I searched 13 crystals of space group P3m1 that contain sulfur for a lattice parameter a of 3.93 Å within 0.02 Å. The lattice parameter a of each candidate was computed individually with SevenNet-l3i5 in SevenNet 0.13.0.

The following table gives the known mean atomic mass for every candidate.

```
candidate,mean atomic mass (u)
Mg2Zn2SeS3,44
Mg2Cd2SeS3,56
LiGaS2,35
Sr3GeS,74
K2Pb2CS,89
Zn3CdSe2S2,66
MgCd2SeS2,65
Pb3TeSeS,143
ZnCd2HgS4,77
Mn4SeS3,49
Mg2Hg2SeS3,78
Ni3Se2S,61
Hg4SeS3,122
```

For crystals of space group P3m1 that contain sulfur, earlier results indicate that the lattice parameter a is mostly larger where the mean atomic mass is higher. I chose the candidates accordingly.

A first calculation for Ni3Se2S gave 3.67 Å.

This is too low, so I turned to a crystal with a higher mean atomic mass: K2Pb2CS, whose mean atomic mass is 89 u. It gave 3.93 Å.

That places the crystal within the tolerance, and the search among the candidates ended there.